## Search among single layers for a target effective hole mass

Which of 8 single layers has an effective hole mass of 0.41 mₑ, within 0.10 mₑ? Candidates are run in turn with PBE in PySCF 2.15.1. For each candidate, the minimum direct gap from earlier calculations is as follows.

| candidate | minimum direct gap (eV) |
|---|---|
| As4Se3S3 | 2.15 |
| BiSb3S6 | 1.29 |
| InGeBiTe4 | 0.67 |
| BiSb3Te6 | 0.93 |
| GePb3TeSe2S | 1.10 |
| SiPS3 | 1.69 |
| SnPS3 | 1.65 |
| PbPS3 | 2.04 |

The choice of candidates follows a trend seen earlier for single layers. Where the minimum direct gap is larger, the effective hole mass is mostly larger as well.

Run 1: PbPS3, 3.79 mₑ.

The value exceeds the target. Next is BiSb3Te6, which has a smaller minimum direct gap (0.93 eV). Result: 0.47 mₑ.

This is the crystal that was looked for, and the search ends.